To find which of 10 films that contain aluminium has an electron affinity of 4.03 eV within 0.03 eV, we run PBE calculations in PySCF, one candidate at a time. The geometries were taken from an earlier relaxation carried out with PBEsol. The table below summarizes what earlier calculations give for the band gap of each candidate.

```json
[
  {"candidate": "AlInAs2(11-20)", "crystal structure": "R3m", "film": "6.2 Å", "band gap (eV)": 0.4},
  {"candidate": "AlIn4AsP4(11-20)", "crystal structure": "R3m", "film": "8.3 Å", "band gap (eV)": 1.4},
  {"candidate": "AlIn2N3(110)", "crystal structure": "–", "film": "11 Å, Al at the surface", "band gap (eV)": 0.3},
  {"candidate": "AlN(10-10)", "crystal structure": "wurtzite", "film": "8.1 Å", "band gap (eV)": 2.7},
  {"candidate": "AlIn2Sb2P(010)", "crystal structure": "Imm2", "film": "8.8 Å", "band gap (eV)": 0.4},
  {"candidate": "Al6SbAs2P3(100)", "crystal structure": "C2", "film": "18.0 Å", "band gap (eV)": 0.8},
  {"candidate": "AlInSbP(11-20)", "crystal structure": "R3m", "film": "8.4 Å", "band gap (eV)": 0.9},
  {"candidate": "ScAlAsP(100)", "crystal structure": "Pmn2_1", "film": "6.1 Å", "band gap (eV)": 0.9},
  {"candidate": "AlIn2Sb2As(11-20)", "crystal structure": "P3m1", "film": "8.9 Å", "band gap (eV)": 0.9},
  {"candidate": "InAlN2(010)", "crystal structure": "Pmc2_1", "film": "5.8 Å", "band gap (eV)": 1.3}
]
```

Earlier work on films that contain aluminium suggests a helpful rule for them: where the band gap is larger, the electron affinity is mostly smaller. This guides the choice.

Starting with AlIn2N3(110), the calculation gives 4.84 eV. Too high, so a larger band gap is called for. The next choice is AlIn4AsP4(11-20), at 1.4 eV, and it yields 4.02 eV. That makes it the crystal the search was after, and it ends after two runs.